## Setting the work function of ZnCoTe2 (P-3m1) by adjusting the thickness of a film with (10-10) faces

Problem: find the thickness of a film with (10-10) faces for which the work function of ZnCoTe2 (P-3m1) is 4.627 eV, within 0.020 eV. Method: calculations with PBEsol, carried out in Quantum ESPRESSO. The available settings are 3.6, 7.3, 10.9 and 14.5 Å, and no other values can be run.

At 10.9 Å, the first calculation gives 4.711 eV. The first result exceeds the target. A second point is needed to see the direction, so we calculate at 14.5 Å and get 4.731 eV. The direction was wrong, so we go to the other side and run at 7.3 Å. The result is 4.638 eV. No more runs are needed, since this result is within the tolerance of the target.